Searching crystals of space group I4/m for a crystal with the wanted formation energy

Among 12 crystals of space group I4/m, I look for one with a formation energy of -0.4247 eV/atom, within 0.1000 eV/atom, calculating one candidate at a time with PBEsol in GPAW 26.7.0. The table below lists the mean nearest-neighbour distance of each candidate from earlier calculations.

| candidate | mean nearest-neighbour distance (Å) |
|---|---|
| Lu2YAlO6 | 1.99 |
| Ni4Mo | 2.50 |
| Sr2TiNbO6 | 2.11 |
| Ba2CaWS6 | 2.56 |
| Sn5TeS4 | 2.78 |
| Sr2TiRuO6 | 2.09 |
| Cs5Br4Cl | 3.52 |
| Ca2ScVO6 | 2.00 |
| Ni4Re | 2.49 |
| Mg5TeS4 | 2.54 |
| Sr2TiSnO6 | 2.09 |
| Sr2SnPbO6 | 2.17 |

Among crystals of space group I4/m, a larger mean nearest-neighbour distance mostly goes with a higher formation energy, according to earlier results. That guides which candidate I try.

My first calculation is for Ca2ScVO6 and gives -3.0008 eV/atom. Since the result lies below the target, I pick Sn5TeS4, whose mean nearest-neighbour distance is larger at 2.78 Å. It gives -0.3935 eV/atom. That is within the tolerance, so this is the crystal the search was for.